The aim is to find the biaxial strain in the (0001) plane for which BN (P-6m2) has an elastic constant C13 of 2.61 GPa, with a tolerance of 2.00 GPa. Each run is a calculation with rev-vdW-DF2 in Quantum ESPRESSO. Keep in mind that runs exist for -3, -1.5, 0, +1.5 and +3 % only.

We start at 0 %, which gives -0.61 GPa. Too low. Since one point says nothing about the direction, we make a second run at -3 %, which gives 17.25 GPa. The target is now bracketed by -3 % and 0 %. We continue at -1.5 %, between these two, which gives 7.71 GPa. No setting reaches the target. The neighbouring settings -1.5 % and 0 % give results on either side of 2.61 GPa, but neither is within the tolerance. The closer one is 0 %, with -0.61 GPa. A straight line between the two results reaches 2.61 GPa at about -0.6 %.